The target is a volume per atom of 15.97 Å³, with a tolerance of 1.00 Å³. There are 12 crystals of the CsCl type to choose from. We calculate them one at a time, with PBE+D3(BJ) in the unnamed code.

We already know the mean atomic mass of each candidate. They are shown in the table below.

| candidate | mean atomic mass (u) |
|---|---|
| AlCo | 43 |
| CsCl | 84 |
| CsI | 130 |
| CsBr | 106 |
| SnSe | 99 |
| RbBr | 83 |
| AlIr | 110 |
| PN | 22 |
| AlRu | 64 |
| NaH | 12 |
| TlCl | 120 |
| YCu | 76 |

Earlier results for crystals of the CsCl type show a trend. Those with a higher mean atomic mass mostly have a larger volume per atom. We use this to guide our choice.

Let us begin with AlCo. Its volume per atom is 11.21 Å³. This result is too low. So we pick a crystal with a higher mean atomic mass. We choose YCu, whose mean atomic mass is 76 u. It gives 20.09 Å³. A straight line through the last two results puts the target at a mean atomic mass of about 61 u. Of the remaining candidates, AlRu comes nearest (64 u), and it gives 13.14 Å³. After three runs, the search has not found the crystal it was looking for. The search rule and the results so far both point to a mean atomic mass between 64 u and 76 u. We checked the remaining candidates against this range. None of them falls inside it. For comparison, the closest result was 13.14 Å³, for AlRu.